Determination of the biaxial strain in the (0001) plane at which VMoN2 (P-3m1) attains a given volume per atom

At what biaxial strain in the (0001) plane does the volume per atom of VMoN2 (P-3m1) come to 9.375 Å³? A result within 0.040 Å³ is accepted, and each run is made with WC in Quantum ESPRESSO. Only a limited set of settings is available for the calculations, namely -3, -1.5, 0, +1.5 and +3 %.

A first run is made at 0 %, and a value of 9.162 Å³ is obtained.

The next setting is fixed by the observation that stretching a crystal usually gives it more volume. As the present value is too low, the run is made at +1.5 %. It gives 9.371 Å³. The result agrees with the target within the tolerance, so the search is stopped after two runs.